## Selecting one of the oxygen interstitials in crystals that contain aluminium by its defect formation energy

Target: a defect formation energy of −3.50 eV, within 0.20 eV, among 10 oxygen interstitials in crystals that contain aluminium. Method: PBE in VASP 6.6.1, one candidate per run. Earlier calculations give the maximum shift of a host atom for every candidate, as the following table shows.

```
candidate    crystal structure                            defect  max. shift of a host atom (Å)
AlInO3                     R3c  O interstitial, cell of 41 atoms                            0.5
AlN                   wurtzite  O interstitial, cell of 37 atoms                            0.5
Al3Ga2InAs6                 Cm  O interstitial, cell of 25 atoms                            0.5
Al6Cu                     C2/m  O interstitial, cell of 29 atoms                            0.2
Al                         fcc  O interstitial, cell of 28 atoms                            0.1
AlGaIn2P4                P-42m  O interstitial, cell of 33 atoms                            0.5
Al2Ga3InN6                P3m1  O interstitial, cell of 37 atoms                            0.6
GaAlN2                    P3m1  O interstitial, cell of 49 atoms                            0.5
GaAl3As4                    Pm  O interstitial, cell of 33 atoms                            0.5
Al2GaIn3N6                  Cm  O interstitial, cell of 37 atoms                            0.7
```

Earlier results for oxygen interstitials in crystals that contain aluminium show that those with a larger maximum shift of a host atom mostly have a higher defect formation energy. This guides the choice of the next candidate.

The O interstitial in Al2Ga3InN6 is calculated first, and its defect formation energy is 0.58 eV. The value is too high. We move to a smaller maximum shift of a host atom and take the O interstitial in Al6Cu (0.2 Å), which gives −3.38 eV. The result matches the target of −3.50 eV within the tolerance, and this crystal is the one sought. The search ends after two runs.